At what pressure does the mean nearest-neighbour distance of Ga2B3P2N3 (Cm) reach 1.6969 Å, within 0.0020 Å? We answer this with calculations using PBE in VASP. Only the following settings are available for runs: 0, 5, 10 and 15 GPa.

The first run, at 10 GPa, gives 1.7068 Å. Because pressure usually brings the atoms closer together, a result that is too high points toward 15 GPa. Running at 15 GPa, we obtain 1.6963 Å. That is within the tolerance, and the search is complete.